Candidates among crystals of space group P31m that contain nitrogen for a required bulk modulus

Among 9 crystals of space group P31m that contain nitrogen, the one with a bulk modulus of 169.8 GPa, within 5.0 GPa, was sought. The bulk modulus was calculated for one candidate at a time with PET-MAD-S 1.6 in UPET.

Earlier calculations have provided the volume per atom for each candidate. These values are given below.

| candidate | volume per atom (Å³) |
|---|---|
| InB5N6 | 7.1 |
| ScAl2In3N6 | 13.5 |
| In5BN6 | 13.4 |
| ScIn5N6 | 15.4 |
| Al2Ga3InP3N3 | 15.8 |
| Al5GaN6 | 10.6 |
| Al9GaIn2N12 | 11.3 |
| AlGa3In2N6 | 12.5 |
| Al3GaB2N6 | 8.9 |

Among crystals of space group P31m that contain nitrogen, a larger volume per atom has been found in earlier results to go mostly with a lower bulk modulus, and the choice of candidates was guided accordingly. First, ScIn5N6 was calculated, yielding a bulk modulus of 135.5 GPa. As the value fell short of the target, ScAl2In3N6, whose volume per atom is smaller at 13.5 Å³, was calculated next and gave 162.6 GPa. A straight line through the last two results indicates a volume per atom near 13.0 Å³. Among those left, In5BN6 (13.4 Å³) is nearest and gave 166.4 GPa. The result matches the target of 169.8 GPa, and the search among the crystals was ended.